### Tuning the density of SnSe2 (CdI2 type) by share of Sn replaced by Hf

For SnSe2 (CdI2 type), we need the share of Sn replaced by Hf at which its density comes to 7.23 g/cm³ within 0.09 g/cm³. We find it with PBE+D3(BJ) runs in VASP. Only the settings 0, 25, 50, 75 and 100 % are available for runs.

A first run at 0 % returns 5.99 g/cm³. Because the first run already sat at one end of the range and came out too low, the search can only move to one side. With 25 %, the result is 6.36 g/cm³. Linearly, the last two runs point to about 84 %. Running at 75 %, the nearest available, yields 7.18 g/cm³. Since this falls within the tolerance, no further run is needed.